**Which of the crystals of space group Cm that contain nitrogen has the formation energy we are after?**

Here the goal is a formation energy of −0.72 eV/atom, to within 0.02 eV/atom, and the candidates are 9 crystals of space group Cm that contain nitrogen. Using r2SCAN in VASP, we calculate them one at a time.

Earlier calculations already give the volume per atom of each candidate, as listed below.

```
candidate    volume per atom (Å³)
HfWN                         13.4
Al5GaP4N2                    16.6
ScAl4Ga3N8                   11.3
In6AsN5                      17.4
ZrTi6C2N5                    10.1
ZrTa3Nb2N3                   13.7
TaNb4VC2N4                   10.7
ScAl2In3N6                   13.6
ScAlGaIn3N6                  13.8
```

Earlier results for crystals of space group Cm that contain nitrogen offer a useful guide: those with a larger volume per atom mostly have a higher formation energy as well.

Our first calculation, for HfWN, gives −0.89 eV/atom. That falls short of the target, which points to a larger volume per atom. The choice is ScAlGaIn3N6, with a volume per atom of 13.8 Å³, and it comes out at −0.71 eV/atom. This is the crystal we were looking for.